### Crystals of space group Amm2: a search by volume per atom

Our task is to find, among 10 crystals of space group Amm2, a crystal whose volume per atom is 11.3 Å³, within 0.2 Å³. We use MACE-MPA-0+D3(BJ) in MACE and calculate one candidate after another. The table below lists the mean atomic mass of each candidate, which we already know.

| candidate | mean atomic mass (u) |
|---|---|
| Zr3GeO8 | 40 |
| AlB5N6 | 14 |
| AlIn3As4 | 84 |
| BaZr2PbO6 | 62 |
| CaZr2PbO6 | 53 |
| Zr3HfO8 | 48 |
| KYSn2O6 | 46 |
| Ba2SrTi3O9 | 43 |
| SrZr2PbO6 | 57 |
| NaScHf2O6 | 52 |

Earlier results for crystals of space group Amm2 show that those with a higher mean atomic mass mostly have a larger volume per atom. We use this to guide our choice. For CaZr2PbO6, the first one we try, the volume per atom is 14.2 Å³. To bring the value down, we go to a crystal with a lower mean atomic mass: Ba2SrTi3O9, at 43 u. This gives 12.7 Å³. If we draw a straight line through the last two results, the target falls at a mean atomic mass of about 34 u. The closest remaining candidate is Zr3GeO8 (40 u), which gives 11.2 Å³. This is the one we were after, with the target of 11.3 Å³ met, and the search ends after three runs.